Which biaxial strain in the (0001) plane brings the minimum direct gap of AlGaB2N4 (P3m1) to 1.407 eV, within 0.070 eV? Calculations with PBEsol, done in VASP, settle this. The choice of setting is limited to -4.5, -3, -1.5 and 0 %.

The first run, at 0 %, gives 2.859 eV. The value from the first run is too high. That run used an extreme setting, so only one direction is left. We take -1.5 % next. The result is 2.481 eV. A linear estimate from the last two runs gives about -5.8 %. The run is made at -4.5 %, the nearest setting. Result: 1.447 eV. This matches 1.407 eV within the tolerance. The search stops after three runs.

The table gives every run in sequence.

```
strain (%)  minimum direct gap (eV)
0                             2.859
-1.5                          2.481
-4.5                          1.447
```